Control of the minimum direct gap of ZnGeN2 (Pna2_1) through the biaxial strain in the (100) plane

Using GLLB-SC in GPAW 26.7.0, we searched for the biaxial strain in the (100) plane at which ZnGeN2 (Pna2_1) has a minimum direct gap of 2.868 eV, within 0.009 eV. Structural relaxation had been done with PBE before these calculations. Only -1.5, -1, -0.5 and 0 % are available as settings for the runs.

A first calculation at -0.5 % yields 2.784 eV. The value is too low, and one run does not show which way to go. A run at 0 % gives 2.697 eV. The linear estimate is -0.98 %. The nearest setting we can use is -1 %. It gives 2.836 eV.

The step was in the right direction but too short. A run at -1.5 % gives 2.869 eV. This meets the target within the tolerance. The search required four runs. An interpolation between the runs places exactly 2.868 eV at about -1.485 %.